The task: find the pressure at which SrTiN2 (P4/nmm) has a lattice parameter c of 7.333 Å, to within 0.020 Å. Each run is a PBEsol calculation in VASP. Only the settings 0, 5, 10, 15 and 20 GPa are available for runs.

A first run at 0 GPa gives 7.653 Å.

Because pressure usually shortens the lattice parameters, a value that is too high points to 5 GPa. That run gives 7.529 Å.

Draw a straight line through the last two results: it hits the target near 12.9 GPa. The nearest setting we can use is 15 GPa, and it gives 7.335 Å.

The result is within the tolerance, so no more runs are needed. The search took three runs.

For reference, the table gives every run in the order in which it was done.

```
pressure (GPa)  c (Å)
0               7.653
5               7.529
15              7.335
```